### Choosing the strain along [010] under uniaxial stress for a set energy above the undeformed crystal in Ge4Se3S (Pm)

Wanted is the strain along [010] under uniaxial stress at which the energy above the undeformed crystal of Ge4Se3S (Pm) comes to 0.92 meV/atom, give or take 0.05 meV/atom. The answer comes from calculations with rev-vdW-DF2 in Quantum ESPRESSO. Results can be obtained at -1, -0.5, +0.5 and +1 % only.

The first run is at -0.5 % and gives -0.13 meV/atom. This is below the target. To learn which way to go, a second run is made at +0.5 %. It gives 0.35 meV/atom. The result is still short of the target, though it moved the right way. The next run, at +1 %, gives 0.91 meV/atom. This is within the tolerance of the target. The search ends with three runs in total.